The task is to find, among 9 crystals of space group Pm-3m, one whose band gap is 1.06 eV, within 0.20 eV. I calculate candidates one by one with GLLB-SC in GPAW 26.7.0. I relaxed the crystal structures beforehand with PBEsol, a different method from the one behind these values.

Here is the known mean atomic mass of every candidate.

| candidate | mean atomic mass (u) |
|---|---|
| K3AuO | 66.05 |
| Li4Cl3F | 19.14 |
| Ba4TeS3 | 96.64 |
| SrPb3Se4 | 128.14 |
| SrMg3O4 | 28.07 |
| Ca3BiP | 72.04 |
| Sr3PbSe4 | 98.24 |
| Mg3CdO4 | 31.17 |
| HgPb3F8 | 81.18 |

Among crystals of space group Pm-3m, a higher mean atomic mass mostly goes with a smaller band gap, according to earlier results. That guides which candidate I try.

For Sr3PbSe4, the first candidate, the band gap comes out at 2.20 eV.

Since the result lies above the target, I pick SrPb3Se4, whose mean atomic mass is higher at 128.14 u. It gives 0.95 eV.

This lies within the tolerance, so the search ends with this crystal after two runs.